## Search over number of layers for a target band gap in CdCl2 (R-3m)

Calculations with LDA in GPAW were run to find the number of layers that brings the band gap of CdCl2 (R-3m) to 3.334 eV, within 0.020 eV. Structural relaxation preceded the calculations and was done with PBE+D3(BJ). Only the following settings are available for the runs: 1, 2, 3 and 5 layers.

At 5 layers, the first run gives 3.217 eV. A value that is too low, from a first run at an extreme setting, leaves settings on one side only. Next in line was 2 layers, which gave 3.436 eV. With the target bracketed by 2 layers and 5 layers, the run at 3 layers follows, giving 3.329 eV. With this, the search is complete after three runs.